# Minimum direct gap of LuSc3Al2Ga2O12 (R3) and the strain along [0001] under uniaxial stress required for a given value

The minimum direct gap of LuSc3Al2Ga2O12 (R3) is to be brought to 4.220 eV, within 0.010 eV, by adjusting the strain along [0001] under uniaxial stress. Each run is a PBE calculation in VASP. The settings open to calculation are restricted to -1.2, 0, +1.2 and +2.4 %.

The first calculation, at 0 %, yields 4.410 eV. Since the result is too high and its trend with the setting is not yet known, a further run follows at +1.2 %, with 4.348 eV. The last step went the right way but not far enough, so the next run is at +2.4 %, further on. It gives 4.213 eV. This falls within the tolerance of the target, so the search ends. Interpolated between the calculated points, a value of exactly 4.220 eV lies at about +2.34 %.